Runs with PBE in VASP were carried out on Sc2O3 (R-3c) to find the share of Sc replaced by Ga that gives a lattice parameter c of 13.8688 Å, within 0.0400 Å. Calculations can be carried out only at the following settings: 0, 25, 50, 75 and 100 %.

A first run was made at 100 %, giving 13.6429 Å. The first run was made at an end of the available range, and the value obtained was too low. Only settings on one side therefore remain, and 50 % is used next. A value of 13.9612 Å is obtained.

Drawing a straight line through the last two results gives about 65 % for the target. At 75 %, the nearest setting available, 13.8567 Å was found. The result lies within the tolerance of the target, and no further runs are made. In total, three runs were required.